Target: a lattice parameter b of 6.38 Å for SnSiO4 (Pmmm), within 0.01 Å. I vary the pressure and calculate with PET-OMat-S, using UPET 0.3.1. I can only run the calculation at 0, 5, 10 and 20 GPa.

At 0 GPa the result is 6.44 Å. The value so far is too high. Since pressure usually shortens the lattice parameters, I moved to 10 GPa, which gave 6.32 Å. Drawing a straight line through the last two results, I expect the target at about 5.0 GPa. At 5 GPa, the nearest setting, the result is 6.38 Å. This result is within the tolerance, so no further runs are needed.

The table lists every run so far, in the order of execution.

```
pressure (GPa)  b (Å)
0                6.44
10               6.32
5                6.38
```